Searching crystals that contain germanium for a wanted density

Among 10 crystals that contain germanium, we look for a density of 4.962 g/cm³. A deviation of up to 0.100 g/cm³ is accepted. Candidates are calculated one by one with SevenNet-l3i5, using SevenNet.

Each candidate has a known mean atomic mass, as follows:

| candidate | structure | mean atomic mass (u) |
|---|---|---|
| ZnGeO3 | R-3 | 37.2 |
| GeCO4 | I-4 | 24.8 |
| AlCuGeAs2 | Pmmm | 62.6 |
| GeSe2 | Fdd2 | 76.9 |
| Si6GeSnO16 | Fmmm | 25.7 |
| RuWSi3Ge | P4mm | 73.6 |
| SiGeSn2O8 | Pm | 38.8 |
| Mg2ZnGeO4 | R3m | 31.3 |
| TaGe3Sn4 | P3m1 | 109.2 |
| Ge3N4 | Fd-3m | 39.1 |

Earlier results for crystals that contain germanium show that a higher mean atomic mass mostly goes with a higher density. This guides the choice. The first candidate is Ge3N4. Its density comes out at 6.327 g/cm³. Since the result is too high, we choose a crystal with a lower mean atomic mass. This is GeCO4, at 24.8 u. Its result is 3.594 g/cm³. A straight line through the last two results puts the target at a mean atomic mass of about 32.0 u. Of the remaining candidates, Mg2ZnGeO4 comes nearest (31.3 u). It gives 4.898 g/cm³. This is the crystal we wanted. It took three runs.